**Targeting a given longitudinal speed of sound within crystals of space group P-43m**

The search covers 11 crystals of space group P-43m, with the aim of finding a longitudinal speed of sound of 6.2 km/s (tolerance 0.2 km/s). Candidates were calculated one after another with PBEsol in GPAW.

The candidates and their known values of mean atomic mass are given in the table below.

```
candidate   mean atomic mass (u)
CdHg3Te4                   153.1
Ca4H7F                      15.5
Li4AlGa3C4                  26.0
Si4Ge3C                     42.8
Ge7C                        65.1
K7NaS4                      35.4
Li4Al3GaC4                  18.9
AlIn3N4                     53.4
Na7LiSe4                    40.3
Ga3AlAs4                    67.0
In4Sb3P                    106.9
```

Within crystals of space group P-43m, earlier results link a higher mean atomic mass to a lower longitudinal speed of sound in most cases. The candidates were chosen on this basis.

The calculation for Ge7C, taken first, yields 5.2 km/s. The value lies below the target. Si4Ge3C, whose mean atomic mass is lower at 42.8 u, was calculated next and gives 6.9 km/s. A straight line through the last two results puts the target at a mean atomic mass of about 52.0 u. Of the remaining candidates, AlIn3N4 (53.4 u) comes nearest and gives 6.1 km/s. This crystal is the one sought, and the search ends after three runs.